### Tuning the biaxial strain in the (10-10) plane to reach a chosen strain normal to the plane in Zr2Nb4C3N3 (P3m1)

Which biaxial strain in the (10-10) plane brings the strain normal to the plane of Zr2Nb4C3N3 (P3m1) to -1.66 %? We accept anything within 0.20 %. To find out, we run SevenNet-0 in SevenNet. Nothing between the listed points is computed. The available settings are -2.4, -1.2, +1.2 and +2.4 %.

We start at -2.4 %. The result is 2.75 %. The value came out too high. What we know is that a crystal that is stretched in a plane usually gets thinner across it. So +1.2 % is the sensible next step. It gives -1.25 %. The value improved but has not reached the target. So we continue to +2.4 %, which gives -2.40 %. We have bracketed -1.66 % between +1.2 % and +2.4 %. There is no setting between these two. Neither result is close enough. The best we have is +1.2 %, at -1.25 %. Interpolating linearly, the target would sit at about +1.6 %.